### Selecting from crystals of space group Immm by density

Sought: a crystal among 11 crystals of space group Immm with a density of 3.7 g/cm³, to within 0.3 g/cm³. Calculations use PBE in SIESTA, one candidate after another.

Known for all candidates is the mean atomic mass, listed here:

```
candidate  mean atomic mass (u)
Zr2GeO6                   39.01
Li2CuO2                   21.88
VPt2                     147.03
K2ZnO2                    35.11
Zr2Nb3CN4                 52.92
NaC                       17.50
YIn2N3                    60.09
Ti2VC3                    30.45
MgZn2O3                   33.84
ZrHf2C3                   80.71
Y2In3N5                   59.23
```

Earlier results for crystals of space group Immm show that those with a higher mean atomic mass mostly have a higher density, and this guides the choice. The first candidate is ZrHf2C3, and its density comes out as 10.5 g/cm³. That is too high, so a crystal with a lower mean atomic mass comes next: Li2CuO2, with 21.88 u. It gives 3.5 g/cm³. It is therefore the crystal that was sought, and no further candidates need checking.